## Minimum direct gap among crystals of four elements

Out of 11 crystals of four elements, which one has a minimum direct gap of 1.98 eV (within 0.10 eV)? To find out, we calculated the minimum direct gap for the candidates one after the other, using PBE in Quantum ESPRESSO 7.5. From earlier calculations we already know the formation energy for every candidate. These values are shown here:

| candidate | structure | formation energy (eV/atom) |
|---|---|---|
| SrSc2TiO6 | R32 | −3.09 |
| ZrTiGe2O8 | P-42m | −2.22 |
| MgZn2Cd2Te5 | R3m | −0.53 |
| Li2MgSi2O6 | R-3 | −2.38 |
| MgTiB2O6 | R-3 | −2.67 |
| GaInHgTe4 | I-4 | −0.29 |
| Sc2AlBiO6 | R32 | −2.56 |
| ScAlGaN3 | P3m1 | −0.97 |
| YMg2NbO6 | Cc | −2.86 |
| BaLiGaF6 | P312 | −3.16 |
| Hf2TiGeO8 | P-42m | −2.90 |

To pick candidates, we used a trend from earlier results for crystals of four elements. There, a higher formation energy mostly comes with a smaller minimum direct gap. First we calculated YMg2NbO6: 3.62 eV. This is higher than we want, so we went to Li2MgSi2O6, whose formation energy of −2.38 eV/atom is higher. We get 3.84 eV. The result for Li2MgSi2O6 is further from the target than before, which the rule of thumb did not predict. The formation energy is only part of the story, and the search goes on. Since the value is above the target, ScAlGaN3 is chosen next for its higher formation energy of −0.97 eV/atom. It yields 2.04 eV. This matches 1.98 eV within the tolerance, so the search is over.